The runs below search for the biaxial strain in the (001) plane that gives TiO2 (rutile) a volume per atom of 10.466 Å³, allowing 0.020 Å³ either way. They were done with PBEsol in VASP. Within this data set, results can only be looked up at -1.5, -0.75, 0, +0.75 and +1.5 %.

A first run is made at +1.5 %. It gives 10.568 Å³. The current value is too high, and stretching a crystal usually gives it more volume. The search therefore moves to 0 %, which gives 10.352 Å³. From a straight line through the last two points, the target lies at about +0.79 %. The run at +0.75 %, which is closest to that, gives 10.458 Å³. The result is within the tolerance, so the search stops here.

The runs described above are summarised in the table below, in the order in which they were performed.

| strain (%) | volume per atom (Å³) |
|---|---|
| 1.5 | 10.568 |
| 0 | 10.352 |
| 0.75 | 10.458 |